## BaHg2Si2Se7 (Pc): the biaxial strain in the (001) plane required for a prescribed density

The aim was to find the biaxial strain in the (001) plane that brings the density of BaHg2Si2Se7 (Pc) to 5.49 g/cm³, within a tolerance of 0.01 g/cm³, on the basis of PBEsol calculations carried out in GPAW. Runs can be carried out only at 0, +1, +2 and +3 %, with no intermediate settings.

We began at 0 %, which yields 5.51 g/cm³. So far the value is too high. It is known that stretching a crystal usually lowers its density, and the search therefore continues with +2 %, for which we obtain 5.39 g/cm³. The target thus lies between the results at 0 % and +2 %, so the next run was made at +1 %, between the two, giving 5.46 g/cm³. Neither 0 % nor +1 %, which are adjacent among the available settings, brings the result within the tolerance, even though the target of 5.49 g/cm³ lies between their results. The closest is 0 %, with 5.51 g/cm³. On a straight line between the two results, the target would be reached at about +0.4 %.